We want to find, among 15 crystals that contain zinc, one whose formation energy is −1.092 eV/atom to within 0.070 eV/atom. Each candidate is calculated in turn with MACE-MPA-0 in MACE. We begin from the volume per atom of each candidate, known from earlier calculations and shown in the table below.

```
candidate          volume per atom (Å³)
Ti2ZnPt (P4mm)                   15.489
MgZn3O4 (Cm)                     12.338
Zn7Se5S2 (R3m)                   22.724
HfZn4SnO8 (P2/m)                 12.107
Mg2ZnPbTe4 (R3m)                 36.341
MnZnS2 (P3m1)                    21.166
MgZn4CuO6 (P3m1)                 12.273
Zn3CdS4 (Pm)                     21.645
CaZn2TeS2 (Imm2)                 26.812
Zn6HgO7 (C2/m)                   11.296
Mg8ZnCdO10 (P2/m)                10.105
Mg4ZnSe5 (C2/m)                  20.536
TiZnAg2O4 (P-3m1)                12.806
Mg3Zn2O5 (I4/mmm)                 9.892
MgZnTe2 (Cm)                     32.301
```

Earlier results for crystals that contain zinc show that those with a larger volume per atom mostly have a higher formation energy. This guides the choice of the next candidate. The search opens with Zn7Se5S2, whose formation energy is −0.741 eV/atom. The result is too high. Following the rule of thumb, we pick Mg4ZnSe5, which has a smaller volume per atom of 20.536 Å³, and obtain −1.075 eV/atom. It matches the target of −1.092 eV/atom, and the search stops with this crystal.